The volume per atom of 11 crystals of space group P2/m is calculated one candidate after another with PBE+D3(BJ) in VASP, until one is within 0.40 Å³ of 20.34 Å³.

The table lists the mean atomic mass of the candidates, which is already available.

```
candidate   mean atomic mass (u)
NbVSn2S8                    53.1
ZrTiSn2Te8                 116.4
FeCoO4                      29.8
ZrTiTe4                    108.2
W2Se3S                     106.1
NbSnS4                      56.6
TaSnS4                      71.3
VSnS4                       49.6
HfSnS4                      70.9
Hf3PtS8                     82.3
GeSn3Te8                   120.8
```

For crystals of space group P2/m, earlier results indicate that the volume per atom is mostly larger when the mean atomic mass is higher. This rule guided the next choice.

1. For the first candidate, NbSnS4, the result is 21.04 Å³.
2. Since the value is too high, the next candidate should have a lower mean atomic mass. VSnS4 (49.6 u) is chosen and gives 19.48 Å³.
3. A straight line through the last two results puts the target at a mean atomic mass of about 53.5 u. Of the candidates left, NbVSn2S8 comes nearest, with 53.1 u, and it gives 20.18 Å³.

Since the result agrees with 20.34 Å³, this crystal is the one that was looked for.